I have 12 crystals that contain zirconium to choose from and want one with a mean nearest-neighbour distance of 2.2405 Å, within 0.0300 Å. The mean nearest-neighbour distance is calculated with PET-OMat-S in UPET, candidate by candidate. I do not need to calculate the mean atomic mass. It is known for all candidates and listed here.

```
candidate,structure,mean atomic mass (u)
ZrTiC2,P-3m1,40.78
Zr2SiC,R-3m,55.64
Zr3N2,R3m,60.34
ZrTa2N3,P-6,82.52
ZrFe2Sn2,I4/mmm,88.07
ZrPd5,F-43m,103.89
Zr3WO8,P1,48.79
Zr5Ta3Si8,Pmm2,76.48
ZrHf2IrSi4,Pm,94.10
ZrHfTi2O8,C222,41.12
ZrHfMo4N6,P3m1,61.46
Zr2Ti3,R-3m,65.21
```

I choose the next candidate using a trend from earlier results: in crystals that contain zirconium, a higher mean atomic mass mostly comes with a larger mean nearest-neighbour distance. I begin the search with Zr3WO8 and obtain a mean nearest-neighbour distance of 2.1063 Å. To bring the value up, I go to a crystal with a higher mean atomic mass: Zr3N2 (60.34 u). It gives 2.2688 Å. Zr3N2 meets the target with 2.2688 Å, after two runs.